## Matching a target mean nearest-neighbour distance within a set of crystals that contain silicon

The target is a mean nearest-neighbour distance of 1.912 Å ± 0.030 Å. Among 11 crystals that contain silicon, candidates are calculated one by one using r2SCAN (unnamed code). Known values of mean atomic mass for all candidates are as follows.

```
candidate         structure  mean atomic mass (u)
RuSi            zinc blende                    65
Zn2Si2AsP3               C2                    44
ZnCdSi2As4              I-4                    67
TaWSi2C4               P3m1                    59
Ti2Co2MoSi3            Cmcm                    49
Ta3PtSi4                 Pm                   106
Si3GeSeN4O               P1                    31
SiSn3O8                Cmmm                    43
Ti2NbWSi4              Pmm2                    61
Cd2Cu4Si2TeSe7           Cm                    76
HfWSi4                 F222                    79
```

Earlier results for crystals that contain silicon show that a higher mean atomic mass mostly accompanies a larger mean nearest-neighbour distance. This trend guides the choice of candidates.

For TaWSi2C4, the first candidate, the calculated mean nearest-neighbour distance is 1.945 Å.

Since the result is too high, the next candidate has a lower mean atomic mass. Ti2Co2MoSi3, with 49 u, gives 2.332 Å.

Contrary to the rule, the result for Ti2Co2MoSi3 is further from the target. Mean atomic mass therefore does not fully control the result. The next candidate, Si3GeSeN4O, has a lower mean atomic mass of 31 u, chosen because the last result was too high. Its result is 1.765 Å.

The last two points, taken as linear, give a mean atomic mass of about 36 u for the target. The nearest remaining candidate, SiSn3O8 with 43 u, gives 1.904 Å.

This is the crystal that was sought, and the search ends.